We search 11 crystals that contain tellurium for one with a density of 7.1 g/cm³, within 0.1 g/cm³, and calculate the density with PBEsol in VASP 6.6.1 for one candidate at a time. Each candidate comes with a known mean atomic mass, listed below.

| candidate | mean atomic mass (u) |
|---|---|
| Mg2Zn2Te3S (Pm) | 74 |
| Zn2Hg3Te4Se (R3m) | 132 |
| Be3HgTe2S2 (P3m1) | 68 |
| Re2MoTeO12 (P4mm) | 49 |
| MoTeO6 (I4/m) | 40 |
| Pt5Te4 (P2_1/c) | 165 |
| Cd3TeSe2 (P3m1) | 104 |
| Cd3HgTe3S (Pm) | 119 |
| Sn3TeSe2 (Immm) | 107 |
| KAlTe2 (I4/mcm) | 80 |
| Ca4TeSe3 (Cm) | 66 |

The choice follows a trend from earlier results for crystals that contain tellurium: where the mean atomic mass is higher, the density is mostly higher. Our first calculation, for KAlTe2, yields a density of 4.3 g/cm³. To bring the value up, we take Zn2Hg3Te4Se, a crystal with a higher mean atomic mass of 132 u. The result is 7.1 g/cm³. With this result the crystal matches 7.1 g/cm³, and the search stops after two runs.